## Screening crystals that contain zinc for a prescribed band gap

The question to be answered is which of 14 crystals that contain zinc has a band gap of 2.1 eV, within 0.1 eV. The band gap is calculated for one candidate at a time with rev-vdW-DF2 in VASP 6.6.1. The calculations were performed on structures previously relaxed with PBE.

For all candidates, the mean atomic mass is known in advance. The values are as follows.

<table>
<tr><th>candidate</th><th>structure</th><th>mean atomic mass (u)</th></tr>
<tr><td>Zn2SeS</td><td>R3m</td><td>60.4</td></tr>
<tr><td>Ba2YZn4O8</td><td>Cmmm</td><td>50.2</td></tr>
<tr><td>Zn2SeS</td><td>Pmc2_1</td><td>60.4</td></tr>
<tr><td>BaHfZn2</td><td>P4/mmm</td><td>111.6</td></tr>
<tr><td>ZnSnO3</td><td>P2/c</td><td>46.4</td></tr>
<tr><td>MgZn3Si4N8</td><td>R-3m</td><td>27.8</td></tr>
<tr><td>Mn2ZnTe4</td><td>spinel</td><td>98.0</td></tr>
<tr><td>Mg3ZnSi4N8</td><td>R-3m</td><td>22.7</td></tr>
<tr><td>ZnSiN2</td><td>R-3m</td><td>30.4</td></tr>
<tr><td>ZnGeN2</td><td>Pna2_1</td><td>41.5</td></tr>
<tr><td>ZnTe</td><td>wurtzite</td><td>96.5</td></tr>
<tr><td>Zn6GaBi</td><td>R-3m</td><td>83.9</td></tr>
<tr><td>ZnCd2Te3</td><td>P3m1</td><td>112.2</td></tr>
<tr><td>Ba3Nb2ZnO9</td><td>P-3m1</td><td>53.8</td></tr>
</table>

Earlier results for crystals that contain zinc show that those with a higher mean atomic mass mostly have a smaller band gap. This is used to guide the choice of the next candidate.

A first calculation is made for Zn2SeS (Pmc2_1), giving 1.4 eV. As the result is too low, ZnGeN2 is taken next, its mean atomic mass of 41.5 u being lower. The calculation gives 1.7 eV. This is too low, so a crystal with a lower mean atomic mass is taken next: MgZn3Si4N8, whose mean atomic mass is 27.8 u. It gives 2.2 eV. The search is concluded here, as this crystal gives the required value.